The thickness of a film with (100) faces is sought at which Sc3GaN4 (I4/mmm) has a minimum direct gap of 1.22 eV within 0.02 eV. Each run is an r2SCAN calculation in the unnamed plane-wave code. Calculations are available only at 4.5, 6.7, 9 and 11.2 Å.

At 4.5 Å, the first result is 1.67 eV.

The first run used an extreme setting and gave a value that is too high, which leaves settings on one side only. The next is 6.7 Å, giving 1.39 eV.

The last step fell short in the right direction, so 9 Å, further on, comes next: 1.28 eV.

Right direction, too short a step. The next run, further on at 11.2 Å, gives 1.23 eV.

This meets the target within the tolerance, and no further runs are needed.

The runs are given below in the sequence in which they were performed.

```
thickness (Å)  minimum direct gap (eV)
4.5                               1.67
6.7                               1.39
9                                 1.28
11.2                              1.23
```